Calculations with PBEsol in VASP 6.6.1 were made, one candidate at a time, to find which of 10 crystals of space group P4/m had a net spin moment per atom of 1.01 μB within 0.07 μB.

The candidates, with their mean nearest-neighbour distance from earlier calculations, were as follows.

```
candidate  mean nearest-neighbour distance (Å)
Fe5Co4Pd                                 2.435
MnFeMo4B4                                2.120
CaMnB4C4                                 1.736
Co4Ni5Pd                                 2.405
LaNdB4C4                                 1.778
Co4PdPt5                                 2.550
MnFeW4B4                                 2.125
Fe2CoNi2                                 2.455
MnCr4FeB4                                2.021
Mn5Co4Pd                                 2.437
```

Previous results for crystals of space group P4/m indicated that the net spin moment per atom mostly rose with the mean nearest-neighbour distance, those with a larger mean nearest-neighbour distance having a larger net spin moment per atom. The search followed this. The first candidate was MnCr4FeB4, with a net spin moment per atom of 0.30 μB. Being too low, the result pointed to a larger mean nearest-neighbour distance. Co4Ni5Pd (2.405 Å) was calculated next and gave 1.05 μB. This crystal met the target within the tolerance, so the search ended here.